**A wanted minimum direct gap among crystals of space group P3m1**

Task: among 12 crystals of space group P3m1, find one with a minimum direct gap of 3.9 eV, within 0.1 eV. I compute one candidate at a time, using G0W0@PBEsol in VASP. All structures had been relaxed with r2SCAN first.

Each candidate with its known mean atomic mass:

```
candidate  mean atomic mass (u)
SiGe3                      61.5
Zn4SeS3                    54.6
GeC                        42.3
SiGe5                      65.2
Zn4Te2SeS                  78.5
Cd4Se3S                    89.8
SiC5                       14.7
Zn3BeS4                    41.7
GaAlAs2                    61.6
Zn4Se3S                    66.3
Ga2InBN4                   40.1
AlInP2                     50.9
```

Previous results for crystals of space group P3m1 link mean atomic mass and minimum direct gap. Those with a higher mean atomic mass mostly have a smaller minimum direct gap, and I choose on that basis.

1. Zn4Se3S comes first. It gives 2.3 eV.
2. Below target. The next choice is Zn3BeS4, with a lower mean atomic mass of 41.7 u, giving 3.8 eV.

That matches 3.9 eV, so the search ends here.